Tuning the density of BaSrZrTiO6 (F-43m) by strain along [001] under uniaxial stress

Calculations with rigid-ion Morse in LAMMPS are used to find the strain along [001] under uniaxial stress that brings the density of BaSrZrTiO6 (F-43m) to 5.69 g/cm³, within 0.01 g/cm³. Calculations can be done at 0, +1.5, +3 and +4.5 % and at no other setting.

Starting at +1.5 %, the result is 5.65 g/cm³.

It is known that stretching a crystal usually lowers its density. With the current value too low, the search continues at 0 %, which yields 5.69 g/cm³. With this value the target of 5.69 g/cm³ is met, and no further run is needed.